# Finding the biaxial strain in the (0001) plane that gives TaWN2 (P3m1) a chosen in-plane stress

For TaWN2 (P3m1), the in-plane stress depends on biaxial strain in the (0001) plane. Which value gives 2.368 GPa, within 0.500 GPa? PBEsol calculations in SIESTA decide. Each run must use one of the listed settings. These are -1.6, -0.8, +0.8 and +1.6 %.

The first run, at -0.8 %, gives -2.511 GPa. Here the result is too low. It is known that more stretching needs more tensile stress. Following this, we try +1.6 %. It yields 4.178 GPa. By a straight line through the last two points, the target lies at about +0.95 %. The run at +0.8 %, the nearest setting, gives 2.151 GPa. The result matches 2.368 GPa within the tolerance. We stop here.

Below, the same runs are shown as a table, from first to last.

```
strain (%)  in-plane stress (GPa)
-0.8                       -2.511
1.6                         4.178
0.8                         2.151
```